Which of 13 crystals of three elements has a density of 5.0 g/cm³, within 0.2 g/cm³? The density is calculated with r2SCAN in GPAW 26.7.0, one candidate at a time.

The following table gives the known mean atomic mass of every candidate.

```
candidate                  mean atomic mass (u)
CsNbO3 (cubic perovskite)                 54.76
HfSnO3 (cubic perovskite)                 69.04
TiRu2Mo (P4/mmm)                          86.49
LiSnPb2 (Heusler)                        135.01
LuCuS2 (P3m1)                             75.66
AgTe2Se (I4/mmm)                         110.51
TlAgI2 (I4/mcm)                          141.51
CsNaS (P4/nmm)                            62.65
Nb3Ru4Mo (Pmmm)                           97.37
Ge2TeSe (P4/mmm)                          87.96
ZnHF (half-Heusler)                       28.46
NbAlO4 (Cmmm)                             30.65
MgCdSe2 (P3m1)                            73.66
```

The choice is guided by a trend seen in earlier results for crystals of three elements: where the mean atomic mass is higher, the density is mostly higher.

For LiSnPb2, chosen first, the result is 8.3 g/cm³.

The last value is too high. Choosing a lower mean atomic mass leads to LuCuS2, with a mean atomic mass of 75.66 u, which gives 6.5 g/cm³.

This is too high, so a crystal with a lower mean atomic mass is taken next: CsNbO3, with 54.76 u. It gives 6.5 g/cm³.

A candidate with a lower mean atomic mass should bring the value down. The next one is NbAlO4, whose mean atomic mass is 30.65 u, and it gives 4.9 g/cm³.

The search ends here after four runs: this crystal meets the target.